Target: a volume per atom of 10.5 Å³, within 0.5 Å³, for one of 12 crystals that contain hafnium. Calculations are done one at a time with PBEsol in VASP. Candidates with their known mean atomic mass:

| candidate | structure | mean atomic mass (u) |
|---|---|---|
| HfRu3 | Cu3Au type | 120.4 |
| HfSiO4 | P-4m2 | 45.1 |
| La2Hf2O7 | Fd-3m | 67.9 |
| HfO2 | R3 | 70.2 |
| HfPbO3 | cubic perovskite | 86.7 |
| Hf2N | P4_2/mnm | 123.7 |
| HfO2 | R3m | 70.2 |
| HfS2 | CdI2 type | 80.9 |
| Hf2C | I4/mcm | 123.0 |
| KHf2BiO6 | Fm-3m | 70.1 |
| SrHfBr6 | Fm-3m | 93.2 |
| Hf8Si13 | P1 | 85.4 |

Choice of candidate uses a trend from earlier results: among crystals that contain hafnium, those with a higher mean atomic mass mostly have a larger volume per atom.

Run 1 is HfPbO3. Result: 13.8 Å³.

The result is above target. Next comes HfO2 (R3), whose mean atomic mass is lower at 70.2 u, and it gives 10.7 Å³.

This is the crystal that was looked for, so the search stops here.